Calculations with LDA in CP2K are used to find the pressure at which Ge7TeSe6 (C2/m) has a mean nearest-neighbour distance of 2.7235 Å, within 0.0020 Å. No settings other than 0, 1.5, 3 and 4.5 GPa can be used for runs.

A first run is made at 0 GPa and gives 2.7570 Å.

The value obtained so far is too high. Since pressure usually brings the atoms closer together, 3 GPa was run next, and 2.7245 Å was obtained. The target of 2.7235 Å is thereby met within the tolerance. No further runs are needed.